The question is which biaxial strain in the (0001) plane brings the mean nearest-neighbour distance of MgZn2O3 (P3m1) to 1.9817 Å, within 0.0008 Å. Calculations with PBEsol in SIESTA answer it. The set of possible settings is limited to -0.75, 0, +0.75 and +1.5 %.

Starting at 0 % yields 1.9725 Å. The value so far is too low. It is known that stretching a crystal usually moves its atoms apart. This points to +1.5 %. The run there gave 1.9822 Å. This is within the tolerance. The search ends.